Finding the biaxial strain in the (001) plane that gives GaIn3SbAs3 (Pm) a chosen mean nearest-neighbour distance

This section finds the biaxial strain in the (001) plane at which the mean nearest-neighbour distance of GaIn3SbAs3 (Pm) comes to 2.601 Å, within 0.001 Å, using calculations with PBE in VASP 6.6.1. Calculations are available only at -2.25, -1.5, -0.75 and 0 %.

At 0 %, the first calculation gives 2.627 Å. So far the value is too high. It is known that stretching a crystal usually moves its atoms apart, and this points to −0.75 % as the next setting. The calculation there gives 2.618 Å. A linear estimate from the two latest runs gives about −2.17 %. Running at −2.25 %, the closest available setting, yields 2.601 Å. This meets the target of 2.601 Å within the tolerance, which ends the search.